Si3Ge3PbC (R3m): finding the pressure that gives a chosen mean nearest-neighbour distance

For Si3Ge3PbC (R3m), the mean nearest-neighbour distance depends on the pressure. Runs with r2SCAN in GPAW 26.7.0 are used to find where it equals 2.2030 Å, within 0.0020 Å. Only the settings 0, 1.5, 3 and 6 GPa can be computed.

At 3 GPa, the calculation yields 2.1798 Å.

The current value is too low. Since pressure usually brings the atoms closer together, the setting should move accordingly. The next run uses 0 GPa. Its value is 2.2042 Å.

With this result the target is met within the tolerance. In total the search took two runs.